**Finding the biaxial strain in the (001) plane that gives Si2GeSnO8 (Cmm2) a chosen band gap**

The question here is at which biaxial strain in the (001) plane the band gap of Si2GeSnO8 (Cmm2) reaches 2.530 eV, to within 0.020 eV. We answer it with PBEsol calculations in Quantum ESPRESSO 7.5. Runs were not possible at arbitrary settings. We could use -3, -2, -1 and 0 % and no others.

A first run at -3 % returns 2.768 eV. We started at the edge of the range of settings. That result was too high, which left only the settings on one side as candidates. Of these, -2 % came next, with a result of 2.648 eV. Assuming the result changes linearly through the last two runs, the target lies at about -1.0 %. Using the nearest possible setting, -1 %, we obtain 2.533 eV. That is close enough to the target of 2.530 eV, and no further runs were needed. In total the search took three runs.